We want to find the share of S replaced by Se at which Li2MgSnS4 (Pc) has a transverse speed of sound of 1.844 km/s, with a tolerance of 0.030 km/s. To do this, we run SevenNet-0 calculations in SevenNet 0.13.0 at several settings. The calculations can only be run at the following settings: 12.5, 50, 75 and 100 %.

At 50 %, the starting point, the calculation yields 1.988 km/s. The value is too high so far. Since one result says nothing about the direction, we try a second setting, 75 %, and obtain 1.855 km/s. This meets the target within the tolerance, and the search stops here. All together, two runs were made.